### Among crystals that contain aluminium: which crystal has the band gap we need

We have 11 crystals that contain aluminium to choose from. We want one with a band gap of 4.28 eV, give or take 0.20 eV. Each candidate is calculated in turn with optB88-vdW in SIESTA 5.4.2.

Here is the mean nearest-neighbour distance of each candidate, as found in earlier calculations.

| candidate | structure | mean nearest-neighbour distance (Å) |
|---|---|---|
| AlN | wurtzite | 1.9074 |
| Al2GaInP4 | Pm | 2.4153 |
| AlIn5As4N2 | Pmm2 | 2.3368 |
| AlCu | CsCl type | 2.6028 |
| Sc4AlN5 | I4/m | 2.1775 |
| AlPt | CsCl type | 2.6943 |
| Al4CuRu | I422 | 2.5840 |
| ZnAl4CdO8 | F-43m | 1.9636 |
| AlClO | Pmmn | 2.0310 |
| GaAlN2 | P3m1 | 1.9282 |
| TaAl2Ni | I4/mmm | 2.7556 |

Earlier results for crystals that contain aluminium link the two properties the opposite way: a larger mean nearest-neighbour distance mostly comes with a smaller band gap. This holds for crystals that contain aluminium, and we use it to guide the choice.

First candidate: Al2GaInP4. Its band gap is 1.47 eV.

That is too low. So next we pick a crystal with a smaller mean nearest-neighbour distance: ZnAl4CdO8, at 1.9636 Å. It gives 3.19 eV.

We are below the target. So we look for a smaller mean nearest-neighbour distance. AlN, at 1.9074 Å, gives 4.28 eV.

So the search ends here, after three runs. This is the crystal we wanted.